## Finding the biaxial strain in the (111) plane that gives Nb3Pt (Pm-3n) the density we want

So, for Nb3Pt (Pm-3n): which biaxial strain in the (111) plane brings its density to 11.515 g/cm³, to within 0.030 g/cm³? We'll work it out with PBEsol, using GPAW 26.7.0. We can only run it at -3, -1.5, 0, +1.5 and +3 %, so those are the settings to pick from.

At 0 %, the result is 11.684 g/cm³.

We know that stretching a crystal usually lowers its density. With the current value too high, the sensible next step is +1.5 %, and that gives 11.529 g/cm³. That lands inside the tolerance around the target of 11.515 g/cm³, so we stop.